We looked for a crystal with a minimum optical phonon frequency of 38.4 cm⁻¹, give or take 4.0 cm⁻¹, among 12 crystals that contain zinc. Candidates were calculated one by one with PBEsol in Quantum ESPRESSO. The table below lists the volume per atom of each candidate, as found in earlier calculations.

```
candidate  structure  volume per atom (Å³)
Zn3CdTe4        P3m1                  29.5
ZnCd2S3         P3m1                  22.9
Mg3ZnSe4        Cmmm                  19.7
Hf2ZnSi       P4/mmm                  17.2
Mg3ZnO4         Pmm2                  11.1
MgZn3O4         Pmm2                  11.8
Zn2HgSe2S      I-4m2                  23.2
ZnBeCdTe3       P3m1                  28.0
SrZn2N2        P-3m1                  13.2
Mg2ZnCdS4       C2/m                  17.6
HfZnAu2      Heusler                  17.1
CaZn2N2        P-3m1                  12.1
```

Earlier results for crystals that contain zinc show that those with a larger volume per atom mostly have a lower minimum optical phonon frequency. This helps decide which candidate to try next.

The first candidate is SrZn2N2, with a minimum optical phonon frequency of 130.3 cm⁻¹. Since that is too high, we pick Zn3CdTe4, whose volume per atom is larger at 29.5 Å³. Its result is 27.2 cm⁻¹. The last two results, joined by a straight line, point to a volume per atom near 27.7 Å³. Of the remaining crystals, ZnBeCdTe3 fits best (28.0 Å³). Its result is 30.4 cm⁻¹. Drawing a straight line through the last two points, the target should sit near a volume per atom of 24.2 Å³. Zn2HgSe2S is nearest among those left, with 23.2 Å³, and comes out at 27.5 cm⁻¹. Zn2HgSe2S didn't behave as the rule of thumb suggests, and the result drifted from the target. Other factors besides the volume per atom matter here, and we keep going. Since that is too low, we pick ZnCd2S3, whose volume per atom is smaller at 22.9 Å³. Its result is 37.6 cm⁻¹. This crystal is the one we were after, and the search ends.